The task: find the share of Ge replaced by Sn at which SiGe2C (Pmn2_1) has a density of states near the Fermi level of 0.290 states/eV per atom, give or take 0.001 states/eV per atom. Each trial is an LDA calculation run in CP2K. The structures used here were relaxed beforehand with r2SCAN. The available settings are limited to 0, 37.5, 50, 87.5 and 100 %.

At 87.5 %, the first calculation gives 0.333 states/eV per atom. The value is above the target, but a single run does not show the direction. A second run at 37.5 % gives 0.287 states/eV per atom.

With the target between the values at 37.5 % and 87.5 %, we choose 50 % next. This gives 0.290 states/eV per atom. That is within the tolerance of the target, so no further runs are needed.